Among 12 crystals of space group Amm2, a mean nearest-neighbour distance of 2.51 Å, within 0.03 Å, is sought. Each candidate is calculated in turn with MACE-MPA-0 in MACE.

The mean atomic mass of each candidate is already known:

```json
[
  {"candidate": "BaCaTi2O6", "mean atomic mass (u)": 37},
  {"candidate": "Sr3CaZn2N4", "mean atomic mass (u)": 49},
  {"candidate": "ZrHfTi2O8", "mean atomic mass (u)": 41},
  {"candidate": "La2CdSi", "mean atomic mass (u)": 105},
  {"candidate": "NbInPb2O6", "mean atomic mass (u)": 72},
  {"candidate": "Zr4MnAl7", "mean atomic mass (u)": 51},
  {"candidate": "Ta2Ag2P3Cl3", "mean atomic mass (u)": 78},
  {"candidate": "RuW3Mo2", "mean atomic mass (u)": 141},
  {"candidate": "Ti2VMn2Zn3", "mean atomic mass (u)": 57},
  {"candidate": "CaTi2SnO6", "mean atomic mass (u)": 35},
  {"candidate": "Ga3InAsP3", "mean atomic mass (u)": 61},
  {"candidate": "Co3Pd2MoSi3", "mean atomic mass (u)": 63}
]
```

For crystals of space group Amm2, earlier results link a higher mean atomic mass to a larger mean nearest-neighbour distance in most cases. The choice follows this rule.

1. First candidate: NbInPb2O6. Its mean nearest-neighbour distance comes out as 2.06 Å.
2. The value falls short of the target, so the next candidate has a higher mean atomic mass. La2CdSi, at 105 u, gives 3.01 Å.
3. Drawing a straight line through the two most recent results points to a mean atomic mass of roughly 88 u. Among the candidates left, Ta2Ag2P3Cl3 lies closest, at 78 u, and its calculation returned 2.50 Å.

That is close enough to the target, and this crystal is the one looked for.